# Which biaxial strain in the (100) plane gives BPO4 (I-4) the basal-plane lattice thermal conductivity at 300 K we want?

I want the basal-plane lattice thermal conductivity at 300 K of BPO4 (I-4) to come to 45.89 W/(m K), within 0.60 W/(m K), and I search for the biaxial strain in the (100) plane that achieves this with PET-OMAD-S+D3(BJ) calculations in UPET. Runs are available at -1.5, 0, +1.5 and +3 % and at no other setting.

My first run, at 0 %, gives 51.86 W/(m K). This is too high, and one run does not tell me which way to go. So I make a second run at −1.5 %, which gives 52.58 W/(m K). That step moved away from the target, so I switch to the other side, at +1.5 %. It gives 45.79 W/(m K). Close enough: the search finishes here, after three runs in total.

The following table gathers the runs described above, listed in the order I ran them.

| strain (%) | basal-plane lattice thermal conductivity at 300 K (W/(m K)) |
|---|---|
| 0 | 51.86 |
| −1.5 | 52.58 |
| 1.5 | 45.79 |